Goal: a band gap of 7.216 eV (tolerance 0.200 eV) among 10 crystals of two elements. Method: PBEsol+SOC in GPAW 26.7.0, one candidate per run. Before these calculations, I relaxed all structures with PBEsol. The table below lists the mean atomic mass of each candidate, which was already known.

```
candidate    structure  mean atomic mass (u)
LaNi              Cmcm                 98.80
SnS        zinc blende                 75.38
AgW               Cmmm                145.86
SnS          rock salt                 75.38
LaIr3             R-3m                178.89
ZrNb3             Cmmm                 92.49
RbF          rock salt                 52.23
CaF2          fluorite                 26.02
MgTe          wurtzite                 75.95
ZrO2          fluorite                 41.07
```

I guide the choice by a trend seen in earlier results for crystals of two elements: those with a higher mean atomic mass mostly have a smaller band gap.

I started with RbF and obtained 5.622 eV.

The result is below the target. Next came CaF2, with a lower mean atomic mass of 26.02 u, which gave 7.233 eV.

This crystal is the one I was looking for.